### A target band gap among crystals that contain bromine

Which of 8 crystals that contain bromine has a band gap of 4.314 eV, within 0.200 eV? To answer this, SCAN calculations are run in VASP 6.6.1 on one candidate after another. All structures entering these calculations had previously been relaxed with PBE.

The table below lists the candidates together with their mean atomic mass, which is already known.

```
candidate     structure  mean atomic mass (u)
Cs4NbInBr12        R-3m                    94
Au3BrCl2           Immm                   124
LuBi2BrO4        P4/mmm                    92
CsGeI2Br           Pmm2                   108
Cs2CaSnBr6       P4/mmm                    90
SrCaBrCl3           R3m                    52
Cs2Sn2Br3Cl3       Amm2                    85
RbKIBr           P4/mmm                    83
```

The choice was guided by a trend seen in earlier results for crystals that contain bromine, namely that a higher mean atomic mass mostly comes with a smaller band gap.

As a starting point, SrCaBrCl3 is calculated, giving a band gap of 5.430 eV.

With the result too high, Cs2Sn2Br3Cl3 is chosen next for its higher mean atomic mass of 85 u. It gives 1.330 eV.

The value falls short of the target, and the search therefore moves to a lower mean atomic mass. For RbKIBr, with a mean atomic mass of 83 u, the result is 4.532 eV.

At this point the search comes to an end without a match. Taken together, the results so far and the rule that guided the search place the wanted crystal at a mean atomic mass between 83 u and 85 u, yet none of the candidates not yet tried falls in that interval. The closest result was that of RbKIBr, at 4.532 eV.